Search over 14 crystals that contain mercury for a bulk modulus of 81 GPa, within 1 GPa. Method: Stillinger-Weber. Program: LAMMPS 22 Jul 2025. One candidate per run.

The mean nearest-neighbour distance of each candidate is known from earlier calculations. The table lists them.

```
candidate,structure,mean nearest-neighbour distance (Å)
ZnCd2HgSe2S2,R3m,2.49
CdHg2Se3,C222,2.63
Hg2SeS,Cc,2.56
Cd4HgSe5,I-4m2,2.62
Zn3Cd2HgS6,P3m1,2.40
Zn2Cd2HgS5,R3m,2.41
Hg4TeSe3,Cm,2.65
Cd5HgSe6,P31m,2.62
Zn7Hg2Te6S3,Cm,2.52
Zn2Hg2SeS3,Pm,2.42
Hg3SeS2,P31m,2.55
Zn3Hg3Te4Se2,P3m1,2.62
CdHg4Te5,Imm2,2.80
Zn5HgTe6,P3m1,2.65
```

For crystals that contain mercury, earlier results indicate that the bulk modulus is mostly lower where the mean nearest-neighbour distance is larger. The search uses this to decide which candidate to try. Hg4TeSe3 is calculated first. It gives 49 GPa. Too low, so the search moves to a smaller mean nearest-neighbour distance. Zn3Cd2HgS6 has 2.40 Å and gives 81 GPa. This is the crystal searched for. The search ends.